The question was which of 11 crystals that contain indium had an effective hole mass of 0.292 mₑ, within 0.009 mₑ. We calculated the effective hole mass one candidate at a time, with LDA in GPAW 26.7.0. Before any of this, the crystal structures had been relaxed with r2SCAN+D3(BJ).

Here is the minimum direct gap for each candidate, as known from earlier calculations.

| candidate | minimum direct gap (eV) |
|---|---|
| InBr3 (C2/m) | 2.33 |
| In4Se3S (C2/m) | 0.33 |
| Ga3InSe4 (P3m1) | 0.48 |
| In4TeSeS2 (Pm) | 0.38 |
| Mg2In2Te2Se3 (P-3m1) | 1.13 |
| GaIn3Se3S (Pm) | 0.35 |
| GaInSe2 (P-3m1) | 0.30 |
| In4SeS3 (P1) | 1.36 |
| GaInS2 (P6_3mc) | 0.83 |
| Ga7InSe7S (P3m1) | 0.68 |
| In3Se2S (Cm) | 0.36 |

The choice was guided by earlier results for crystals that contain indium, where those with a larger minimum direct gap mostly also had a larger effective hole mass.

First up was In3Se2S. Its effective hole mass was 0.146 mₑ.

It was too low, so we went for a crystal with a larger minimum direct gap. That was Ga7InSe7S, at 0.68 eV, and it came out at 0.226 mₑ.

From the last two results, a straight line gave about 0.94 eV as the minimum direct gap to aim for. Among the remaining crystals GaInS2 was closest, at 0.83 eV, and it gave 0.292 mₑ.

This was the crystal we wanted, so we stopped there.